With r2SCAN in VASP, 14 crystals that contain europium are calculated one at a time until a mean nearest-neighbour distance within 0.050 Å of 2.655 Å is found.

For each candidate the mean atomic mass is known in advance. The table gives these values.

```
candidate    structure  mean atomic mass (u)
SrEuSi4          I-4m2                    59
EuB6             Pm-3m                    31
Eu4As2O         I4/mmm                   111
EuO          rock salt                    84
SrEuZrHfO6       F-43m                    61
Eu2O3            P-3m1                    70
EuTiO3          I4/mcm                    50
EuSe         rock salt                   115
EuSn3       Cu3Au type                   127
EuTe         rock salt                   140
Eu2AlHg        Heusler                   133
Eu2HgTe2Se      I4/mmm                   140
Eu2InHg        Heusler                   155
EuPb3           P4/mmm                   193
```

For crystals that contain europium, previous results show that the mean nearest-neighbour distance is mostly larger where the mean atomic mass is higher. The next candidate is chosen with this in mind.

SrEuZrHfO6 is calculated first, giving a mean nearest-neighbour distance of 2.226 Å.

This is too low, so a crystal with a higher mean atomic mass is taken next: Eu4As2O, with 111 u. It gives 2.669 Å.

That identifies the crystal in question, and the search stops here.